Tuning the lattice parameter a of MgTe (wurtzite) by means of the share of Mg replaced by Be

At what share of Mg replaced by Be does the lattice parameter a of MgTe (wurtzite) reach 4.5370 Å, to within 0.0040 Å? This is answered with a series of PBEsol calculations in VASP 6.6.1. The permitted settings are fixed at 0, 4.17, 6.25 and 12.5 %, and no other values can be requested.

The first run, at 12.5 %, gives 4.4804 Å. With the first run at the limit of the range giving too low a value, the remaining settings all lie on one side of it. Of these, 4.17 % is taken next. The result is 4.5350 Å. This meets the target of 4.5370 Å within the tolerance, which concludes the search.